Among 10 crystals that contain nitrogen, one with a maximum zone-centre phonon frequency without LO shift of 520.46 cm⁻¹ (tolerance 10.00 cm⁻¹) is sought. Each candidate is calculated in turn with PET-OMAD-S in UPET 0.3.1. Known mean nearest-neighbour distances of the candidates, from earlier calculations:

```
candidate     structure  mean nearest-neighbour distance (Å)
Hf2GeN4              Pm                                 1.94
HfSiGeN4     I2_12_12_1                                 1.81
Ge5SnN8              Pm                                 1.85
LaSc6AlN8          C2/m                                 2.14
TaW2N3              R32                                 2.19
Ga2In3As2N3        Imm2                                 2.21
YMo4N5           P4/mmm                                 1.94
Ti3Nb2N5           R-3m                                 2.13
HfIn3N4           Pm-3m                                 2.32
TiTaCN           P4/mmm                                 2.16
```

In earlier results for crystals that contain nitrogen, mean nearest-neighbour distances and maximum zone-centre phonon frequencies without LO shift mostly move in opposite directions, a larger mean nearest-neighbour distance going with a lower maximum zone-centre phonon frequency without LO shift. This guides the choice.

Start with TiTaCN: 637.57 cm⁻¹. Too high. Next is HfIn3N4, whose mean nearest-neighbour distance is larger (2.32 Å). Result: 476.37 cm⁻¹. The result is too low. Ga2In3As2N3, with the smaller mean nearest-neighbour distance of 2.21 Å, follows and gives 519.75 cm⁻¹. This crystal is therefore the answer, found after three runs.